Target: a mean nearest-neighbour distance of 1.410 Å, within 0.030 Å, among 9 crystals of space group R3m. Each candidate is calculated in turn with MACE-MPA-0 in MACE 0.3.16.

The table lists the known mean atomic mass of every candidate.

```
candidate,mean atomic mass (u)
Nb3Co7Mo3,75
Al7GaNi4,41
TiNb2Co7Mo3,72
Mg2Ag2CO,49
SrCaPt3O8,65
CaRu2PbO6,55
InAuTeSe,130
MgAu2Sn2Pb,144
YGe3H3O6,31
```

The choice is guided by earlier results for crystals of space group R3m: where the mean atomic mass is higher, the mean nearest-neighbour distance is mostly larger as well.

We start with InAuTeSe, which gives 2.717 Å. Too high, so we move to a lower mean atomic mass: YGe3H3O6, with 31 u, gives 1.423 Å. This crystal satisfies the target within tolerance and is the one sought.